At which pressure does the lattice parameter c of GaBN2 (P-6m2) reach 6.603 Å, within 0.030 Å? r2SCAN+D3(BJ) calculations in VASP are used to find out. Runs are available only at 0, 1, 2, 3 and 4 GPa.

At 0 GPa, the starting point, the result is 6.811 Å. Because pressure usually shortens the lattice parameters, a value that is too high calls for a move toward 1 GPa. That run gives 6.619 Å. The result matches the target of 6.603 Å within the tolerance, so the search stops after two runs.